Mean nearest-neighbour distance of Si3N4 (P6_3/m) versus strain along [1-100] under uniaxial stress: search for a target value

For Si3N4 (P6_3/m), the strain along [1-100] under uniaxial stress giving a mean nearest-neighbour distance of 1.738 Å (within 0.001 Å) is determined by PBE calculations in the unnamed plane-wave code. The available settings are limited to -3, -2, -1 and 0 %.

The run at 0 % comes first and gives 1.745 Å.

Because stretching a crystal usually moves its atoms apart, a value that is too high points to the next setting, -2 %. It gives 1.737 Å.

This lies within the tolerance, and the search is complete.